Here the goal is a band gap of 1.387 eV for BaZrN2 (P4/nmm), within 0.005 eV, and the setting to vary is strain along [001] under uniaxial stress. All runs use r2SCAN+rVV10 in VASP 6.6.1. The available runs are at -1.5, 0, +1.5 and +3 %, and computing at any other setting was not possible.

Starting at 0 %, the result is 1.421 eV. Since the value is too high and a single point gives no direction, I tried +1.5 % next, which gives 1.457 eV. A straight line through the last two runs reaches the target at about −1.4 %. The nearest available setting is −1.5 %, which gives 1.387 eV. That matches 1.387 eV within tolerance, so the search is done.

Below is each run mentioned above, listed in the order it was made.

| strain (%) | band gap (eV) |
|---|---|
| 0 | 1.421 |
| 1.5 | 1.457 |
| −1.5 | 1.387 |